We require the share of In replaced by Al that brings the band gap of InP (wurtzite) to 1.98 eV (tolerance 0.04 eV). Runs were made with VASP at the PBE level. The settings that can be calculated are 0, 16.7, 50, 83.3 and 100 %. Values in between cannot be run.

We began at 83.3 %, which gives 1.87 eV. The result falls short of the target, but one run cannot show the trend. A second run at 16.7 % gives 0.87 eV. The last step went the wrong way, so the next run was at 100 %, on the other side. It gives 1.96 eV. The result is within tolerance of the target of 1.98 eV, and the search closes here.